Candidates from a set of 12 crystals that contain selenium are calculated in turn, with HSE06 in VASP, until one has a band gap within 0.100 eV of 2.257 eV. Prior to the calculations, each structure was relaxed using r2SCAN. The mean atomic mass of each candidate is already known and is listed below.

| candidate | structure | mean atomic mass (u) |
|---|---|---|
| MgAu2GeSe4 | I-42m | 101 |
| BeCu2SnSe4 | Aem2 | 71 |
| GeSe2 | rutile | 77 |
| MgPbSeS | P4/mmm | 86 |
| Cd4PbSe2S3 | I4mm | 91 |
| SnPb5Se6 | P2/m | 136 |
| MgZn3Se4 | P3m1 | 67 |
| SeO3 | R-3c | 32 |
| Ga4Te2SeS3 | Cm | 71 |
| AlAgSiTe3Se | P1 | 89 |
| CuSeCN | P6_3mc | 42 |
| HgSe | rock salt | 140 |

For crystals that contain selenium, earlier results indicate that the band gap is mostly smaller where the mean atomic mass is higher. This serves as a guide.

The search starts with SnPb5Se6, which gives 0.461 eV.

A value below the target calls for a lower mean atomic mass. The choice is Cd4PbSe2S3, whose mean atomic mass is 91 u, and its result is 0.000 eV.

The result for Cd4PbSe2S3 moved away from the target, against the rule of thumb. The mean atomic mass is evidently not all that counts. The search continues. To raise the value, a candidate with a lower mean atomic mass is taken: SeO3, at 32 u. The result is 2.219 eV.

This is the crystal sought. The search ends after three runs.